## Which strain along [0001] under uniaxial stress gives AlGaIn2O6 (R3) the wanted volume per atom

Using MACE-MPA-0 in MACE, I searched for the strain along [0001] under uniaxial stress at which AlGaIn2O6 (R3) has a volume per atom of 11.176 Å³, to within 0.009 Å³. The available runs cover 0, +0.75, +1.5 and +2.25 % and nothing in between.

My first calculation is at 0 %. It gives 11.159 Å³.

At this point the value was too low, and it is known that stretching a crystal usually gives it more volume. Following that, I tried +0.75 %, which gave 11.203 Å³. No available setting hits the target of 11.176 Å³ within the tolerance. It lies between the results of 0 % and +0.75 %, which are next to each other. Of these two, 0 % comes closest, giving 11.159 Å³. By a straight line between them, the target would be reached at about +0.29 %.